# Biaxial strain in the (001) plane as a control parameter for the volume per atom of TiNbN2 (P4/mmm)

Calculations at the LDA level with SIESTA were used to find the biaxial strain in the (001) plane for which the volume per atom of TiNbN2 (P4/mmm) equals 10.112 Å³ to within 0.030 Å³. Runs can be performed only at the settings -1.6, -0.8, 0, +0.8 and +1.6 %, and no intermediate values are accessible.

The first calculation, performed at 0 %, yielded 9.851 Å³. The value obtained so far was too low. Since stretching a crystal usually gives it more volume, the search moved to +1.6 %, which gave 10.112 Å³. The target of 10.112 Å³ is thus met within the tolerance, and the search was concluded after two runs.